Locating a target net spin moment per atom among crystals that contain tantalum

Here the task is to find, among 12 crystals that contain tantalum, a crystal with a net spin moment per atom of 0.216 μB, within 0.020 μB. The net spin moment per atom is calculated in FLEUR MaX-R8.1 with PBE, candidate by candidate. Earlier calculations give the density of states near the Fermi level of each candidate, as listed below.

```
candidate	DOS within 0.2 eV of the Fermi level (states/eV per atom)
TaNbCo4 (F-43m)	1.54
TaCrC2 (R-3m)	0.47
TaCoW (P3m1)	1.17
Ca2TaFeO6 (P4/mmm)	0.28
TaCoMo (P3m1)	1.06
TaCoRe (P3m1)	0.98
TaFe3 (Fm-3m)	0.49
TaCo2 (cubic Laves)	1.41
Ta2CoMo (Heusler)	0.69
TaCrC2 (P4/mmm)	0.52
TaVGe2 (R-3m)	1.05
TiTaCoRu (P4mm)	0.68
```

Previous results for crystals that contain tantalum show density of states near the Fermi level and net spin moment per atom mostly moving in opposite directions, those with a higher density of states near the Fermi level having a smaller net spin moment per atom. This guides the selection.

For TaCoMo, the first candidate, the calculated net spin moment per atom is 0.682 μB.

The value exceeds the target, so the search moves to a higher density of states near the Fermi level, taking TaNbCo4 (1.54 states/eV per atom). Its result is 0.144 μB.

A linear estimate from the last two results places the target near a density of states near the Fermi level of 1.48 states/eV per atom. The closest remaining candidate is TaCo2, at 1.41 states/eV per atom, which yields 0.225 μB.

This crystal meets the target, and the search ends after three runs.